Question: which of 10 crystals of space group Pmm2 that contain phosphorus has a maximum zone-centre phonon frequency without LO shift of 429.2 cm⁻¹, within 30.0 cm⁻¹? The maximum zone-centre phonon frequency without LO shift is calculated for one candidate at a time with PET-OMAD-S in UPET 0.3.1.

From earlier calculations, the mean nearest-neighbour distance of each candidate is:

```
candidate   mean nearest-neighbour distance (Å)
In4SbAs2P                                2.6165
MgZnP2C2                                 1.9026
Ba2GaPO6                                 1.9065
AlIn3Sb3P                                2.6728
B4SbAs2P                                 2.0301
Ga4SbAs2P                                2.4284
Nb2AsP                                   2.5509
Al4SbAs2P                                2.4423
AlIn3As2P2                               2.4908
AlGaIn2P4                                2.4172
```

Guided by earlier results for crystals of space group Pmm2 that contain phosphorus, where a larger mean nearest-neighbour distance mostly came with a lower maximum zone-centre phonon frequency without LO shift, the search picks candidates accordingly. Run 1: Ba2GaPO6, with 943.5 cm⁻¹. That is too high, so a crystal with a larger mean nearest-neighbour distance is next: AlGaIn2P4, with a mean nearest-neighbour distance of 2.4172 Å. It gives 406.9 cm⁻¹. The crystal meets the requirement, so no further candidates are checked. Total: two runs.